Determination of the biaxial strain in the (001) plane at which Si2Ge3SnN8 (Pm) attains a specified band gap

At what biaxial strain in the (001) plane does the band gap of Si2Ge3SnN8 (Pm) reach 3.86 eV, within 0.01 eV? Calculations with HSE06@PBE in GPAW are used to answer this. All structures used here had first been relaxed with LDA. Results can be obtained at 0, +0.5, +1 and +1.5 % and at no other setting.

The initial run is made at 0 % and gives 3.88 eV.

At the extreme setting used first, the value was too high. This leaves only the settings on one side to be tried. The run at +1 % gives 3.83 eV.

The straight line through the two most recent results meets the target at about +0.40 %. The nearest possible setting is +0.5 %, and it gives 3.86 eV.

This falls within the tolerance of the target, so the search ends.